At what thickness of a film with (001) faces does the minimum direct gap of SiO2 (P4_32_12) come to 5.37 eV, within 0.02 eV? This is settled by calculations with HSE06@PBE in GPAW 26.7.0. The calculations start from structures relaxed earlier with LDA. Calculations are available only at 5.2, 8.6, 12 and 15.5 Å.

The search starts at 15.5 Å, which gives 5.85 eV. The first run, at the extreme end of the available settings, gives a value above the target, so only the settings on one side remain. The next is 8.6 Å, which gives 5.71 eV. Continuing in the same direction, the run at 5.2 Å gives 5.36 eV. This is close enough to the target, and three runs suffice.